# Determination of the share of Zr replaced by Ti yielding a specified entropy at 298 K for ZrC (rock salt)

The question is at which share of Zr replaced by Ti the entropy at 298 K of ZrC (rock salt) comes to 15.40 J/(K·mol of atoms), within 0.20 J/(K·mol of atoms). It was answered by calculations with PET-OMAD-S using UPET 0.3.1. Calculations can be performed only at the following settings: 0, 25, 50, 75 and 100 %.

Initially, a value of 16.90 J/(K·mol of atoms) was obtained at 25 %. As the value was too high and the direction of change was not yet known, a second run was made at 0 %. It gave 17.24 J/(K·mol of atoms). The change moved away from the target. A run at 50 %, on the opposite side, gave 15.82 J/(K·mol of atoms). A straight line through the last two runs reaches the target at about 65 %. The nearest available setting, 75 %, gave 14.80 J/(K·mol of atoms). The search ended without a suitable setting. The target of 15.40 J/(K·mol of atoms) lies between the results for the neighbouring settings 50 % and 75 %, but neither is within the tolerance. The closer of the two is 50 %, with 15.82 J/(K·mol of atoms), and a straight line between the two results reaches the target at about 60 %.

All runs are summarized below in chronological order.

<table>
<tr><th>share replaced (%)</th><th>entropy at 298 K (J/(K·mol of atoms))</th></tr>
<tr><td>25</td><td>16.90</td></tr>
<tr><td>0</td><td>17.24</td></tr>
<tr><td>50</td><td>15.82</td></tr>
<tr><td>75</td><td>14.80</td></tr>
</table>